To identify which of 12 crystals that contain bismuth has an effective hole mass of 0.953 mₑ within 0.100 mₑ, we calculate the candidates one at a time with PBE+D3(BJ) in Quantum ESPRESSO 7.5. The following table gives the band gap of each candidate as obtained in earlier calculations.

```
candidate      structure  band gap (eV)
Bi4S4I3Cl             Pm           1.53
BiSbTeSe2            R3m           0.34
BiBr3              P-31m           2.59
BiSbBr6               R3           2.38
Bi2Sb2Te2Se3S        R3m           0.45
BiSb3Br4O4          I4mm           1.58
Bi2I5Br               Cm           2.16
BiSbTeSe2           R-3m           0.31
AuBiH4O4            P2/m           2.21
BiI3               P-31m           2.18
BiIO              P4/nmm           1.59
Bi4Se3SCl4            Pm           1.69
```

We rely on earlier results for crystals that contain bismuth, in which a larger band gap mostly accompanies a larger effective hole mass, to select among the candidates.

1. Starting with BiSbTeSe2 (R-3m), we find an effective hole mass of 0.134 mₑ.
2. This is too low, so we turn to a crystal with a larger band gap: Bi2Sb2Te2Se3S, with 0.45 eV, gives 0.146 mₑ.
3. Being below the target, this points to a crystal with a larger band gap, and Bi4S4I3Cl, at 1.53 eV, yields 0.611 mₑ.
4. The last two results place the target at a band gap of about 2.32 eV on a straight line. Nearest among the remaining crystals is BiSbBr6 (2.38 eV), which gave 6.152 mₑ.
5. The straight line through the last two results meets the target at a band gap of about 1.58 eV, so BiSb3Br4O4, with 1.58 eV, comes next. It gives 0.901 mₑ.

This crystal is the one sought, and the search ends.